**Density of states near the Fermi level screening of crystals that contain oxygen against a target value**

This section searches 11 crystals that contain oxygen for one with a density of states near the Fermi level of 0.79 states/eV per atom within 0.03 states/eV per atom. Each candidate's density of states near the Fermi level is calculated in turn with BLYP, using Quantum ESPRESSO 7.5. Structural relaxation was carried out separately, with r2SCAN, before the present calculations were run.

The mean atomic mass is already known for every candidate and is listed below.

\begin{tabular}{lrr}
\hline
candidate & structure & mean atomic mass (u) \\
\hline
WMoO6 & P4/mmm & 46.97 \\
VO & P-62m & 33.47 \\
HfO & P-62m & 97.24 \\
Mg2Cu3O5 & Imm2 & 31.92 \\
FeRuBi2O6 & Cm & 67.09 \\
BaAl2SnO6 & P4/mmm & 40.60 \\
TiO & P-62m & 31.93 \\
ZrO & P-62m & 53.61 \\
ReMoO6 & P4/mmm & 47.27 \\
CdO & rock salt & 64.20 \\
BaNbAl2O6 & I-42m & 38.02 \\
\hline
\end{tabular}

In earlier work on crystals that contain oxygen, those with a higher mean atomic mass were mostly found to have a lower density of states near the Fermi level. Candidates are picked with this in mind. Starting with WMoO6 gives a density of states near the Fermi level of 0.15 states/eV per atom. The value falls short of the target, so the next candidate should have a lower mean atomic mass. Mg2Cu3O5, at 31.92 u, gives 0.78 states/eV per atom. This crystal is therefore the one being looked for.